With MACE-MPA-0 in MACE, the elastic constant C44 of 12 crystals that contain phosphorus is calculated in turn to find one within 3 GPa of 73 GPa.

For each candidate, the mean nearest-neighbour distance is known from earlier calculations:

```
candidate      structure  mean nearest-neighbour distance (Å)
Al5Ga5P2C6          P3m1                               2.0544
AlInBiP             P3m1                               2.5871
NaSnP             P4/nmm                               2.7919
La2P              I4/mmm                               3.0452
MnCuP              P-62m                               2.3369
AlInP2               R3m                               2.4281
Ti3Ag2P6TeO24         R3                               1.6478
Ga2In3AsP4           R3m                               2.5042
In4Sb3P            P-43m                               2.7140
ZnSnAsP             P3m1                               2.4948
Sr2SbPO6           Fm-3m                               2.0226
Sc2Hf3PC4            R3m                               2.3334
```

Earlier results for crystals that contain phosphorus show that those with a larger mean nearest-neighbour distance mostly have lower values of elastic constant C44. This guides the choice.

First comes Sc2Hf3PC4, which gives 124 GPa.

The value is too high, so NaSnP is tried next for its larger mean nearest-neighbour distance of 2.7919 Å. It gives 0 GPa.

A linear estimate from the last two results points to a mean nearest-neighbour distance of about 2.5220 Å. The nearest remaining candidate is Ga2In3AsP4, at 2.5042 Å, which gives 27 GPa.

That is too low, so a crystal with a smaller mean nearest-neighbour distance comes next: AlInP2, with 2.4281 Å. It gives 32 GPa.

The value is too low, so MnCuP is tried next for its smaller mean nearest-neighbour distance of 2.3369 Å. It gives 43 GPa.

No untried candidate has a mean nearest-neighbour distance between 2.3334 Å and 2.3369 Å, the range indicated by the results and the search rule. The search therefore ends without a hit. Of the crystals tried, MnCuP came closest, at 43 GPa.